Using PBE+D3(BJ) in the unnamed plane-wave code, I went through 10 crystals that contain rhenium one at a time to find one with a formation energy of -0.6688 eV/atom, allowing 0.0200 eV/atom. The mean nearest-neighbour distance of each candidate was already known from earlier calculations:

| candidate | structure | mean nearest-neighbour distance (Å) |
|---|---|---|
| ReSnS4 | P-6m2 | 2.4941 |
| ReWTeS3 | P3m1 | 2.4569 |
| TaReS4 | P-6m2 | 2.4240 |
| ReW3Se3S5 | P3m1 | 2.4459 |
| ReMoS4 | Pm | 2.3847 |
| Re2Mo2Te3Se2S3 | Cm | 2.4881 |
| ReTeSe | P-6m2 | 2.6128 |
| ReWS4 | P-6m2 | 2.4018 |
| ReMo3S8 | Pmm2 | 2.3914 |
| ReW3Se8 | P-6m2 | 2.5309 |

I relied on a trend seen in earlier results for crystals that contain rhenium: a larger mean nearest-neighbour distance mostly came with a higher formation energy. First I calculated ReSnS4. Its formation energy was -0.2753 eV/atom. The result was above the target, so the next candidate needed a smaller mean nearest-neighbour distance. I chose ReMo3S8 (2.3914 Å), which gave -0.8674 eV/atom. A straight line through the last two results put the target at a mean nearest-neighbour distance of about 2.4258 Å. Of the crystals left, TaReS4 came nearest (2.4240 Å), and it gave -0.8127 eV/atom. The result fell short, so the next pick was ReWTeS3, which has a larger mean nearest-neighbour distance (2.4569 Å). That gave -0.5289 eV/atom. Joining the last two results with a straight line gave about 2.4407 Å for the mean nearest-neighbour distance needed. I picked ReW3Se3S5 (2.4459 Å), the nearest one left, and got -0.6580 eV/atom. That was within the tolerance of the target, so this crystal was the one I was looking for.